Using PBEsol in VASP, we calculate the density of states near the Fermi level of 11 crystals of two elements one by one until a value of 0.45 states/eV per atom, within 0.02 states/eV per atom, is found.

Earlier calculations provide the volume per atom of each candidate, listed as follows.

| candidate | volume per atom (Å³) |
|---|---|
| CdPb (WC type) | 26.3 |
| ThAs (CsCl type) | 23.4 |
| InAu (CsCl type) | 20.1 |
| Ti3Al4 (I4/mmm) | 16.0 |
| Fe3Si (Pm-3n) | 11.0 |
| CoPt (P4/mmm) | 12.9 |
| Cr3W4 (C2/m) | 14.0 |
| FeNi (P4/nmm) | 10.7 |
| Mo2B (I4/mcm) | 12.0 |
| ZrAu (P4/nmm) | 19.3 |
| LiIn7 (P-6m2) | 24.4 |

Among crystals of two elements, a larger volume per atom mostly goes with a lower density of states near the Fermi level, according to earlier results. The search uses this trend.

1. Mo2B is calculated first and gives a density of states near the Fermi level of 0.69 states/eV per atom.
2. The value is too high. We therefore turn to ZrAu, whose volume per atom is larger at 19.3 Å³, and obtain 0.52 states/eV per atom.
3. The linear estimate from the last two results places the target near a volume per atom of 22.3 Å³. The closest remaining candidate is ThAs, at 23.4 Å³, which yields 0.78 states/eV per atom.
4. Against the rule of thumb, ThAs leads away from the target, indicating that the volume per atom alone does not decide the result. We continue the search. To lower the result, we select CdPb, with a larger volume per atom of 26.3 Å³. Its value is 0.45 states/eV per atom.

With a result matching 0.45 states/eV per atom, this crystal is the one sought, identified after four runs.